This entry looks for the pressure at which KHf2InO6 (P4/mmm) has a lattice parameter a of 4.058 Å, within 0.003 Å. The runs use r2SCAN in GPAW 26.7.0. Calculations can be run at 0, 2.5, 5 and 7.5 GPa and at no other settings.

At 0 GPa, the first result is 4.083 Å.

So far the result is too high. Since pressure usually shortens the lattice parameters, the search moves to 2.5 GPa. The value there is 4.060 Å.

The result meets the target within the tolerance. No further runs are needed.